Matching a set electron affinity among films with (11-20) faces that contain tin

Using HSE06 in VASP 6.6.1, candidates from 11 films with (11-20) faces that contain tin are calculated one after another until one has an electron affinity of 3.247 eV, within 0.050 eV. Structural relaxation used a different method, PBE.

Known band gap of the candidates, from earlier calculations, is listed below.

```
candidate	crystal structure	film	band gap (eV)
Ge2SnTe2Se(11-20)	P3m1	4.2 Å	1.3
ZnSnN2(11-20)	R3m	6.8 Å	0.9
Mg2Sn2As3P(11-20)	–	9 Å, P at the surface	1.2
Si2GeSn(11-20)	P3m1	8.2 Å, H-capped	2.0
SiSnC2(11-20)	P6_3mc	8.4 Å	1.1
Si3GeSn2(11-20)	P3m1	8.4 Å, H-capped	1.8
GeSn4Te4Se(11-20)	R3m	8.8 Å	1.0
SnPbSeS(11-20)	R3m	4.3 Å	2.0
Si2Sn(11-20)	P3m1	8.3 Å, H-capped	1.8
SnPb2Se2S(11-20)	P3m1	8.6 Å	1.5
Sn2SbCl(11-20)	R-3m	4.5 Å	0.9
```

Earlier results for films with (11-20) faces that contain tin show that those with a larger band gap mostly have a smaller electron affinity. This guides the choice here. The search starts with ZnSnN2(11-20), which gives 5.006 eV. That is too high, so a crystal with a larger band gap is next: Si2GeSn(11-20), at 2.0 eV. It gives 3.103 eV. Too low. Next comes Si3GeSn2(11-20), with a smaller band gap of 1.8 eV, giving 3.252 eV. That matches the target of 3.247 eV, so this is the crystal sought. The search ends after three runs.